# Biaxial strain in the (100) plane and the mean nearest-neighbour distance of GeSnO4 (I-4m2)

Calculations with PBEsol in VASP 6.6.1 are used to determine the biaxial strain in the (100) plane at which GeSnO4 (I-4m2) has a mean nearest-neighbour distance of 1.897 Å, within 0.002 Å. Because the runs were restricted to -4.5, -3, -1.5 and 0 %, intermediate settings are not considered here.

The first run, at 0 %, gives 1.925 Å.

Given that stretching a crystal usually moves its atoms apart, and that the present value is too high, the setting -3 % follows. Its result is 1.897 Å.

In total two runs were needed, as this result falls within the tolerance.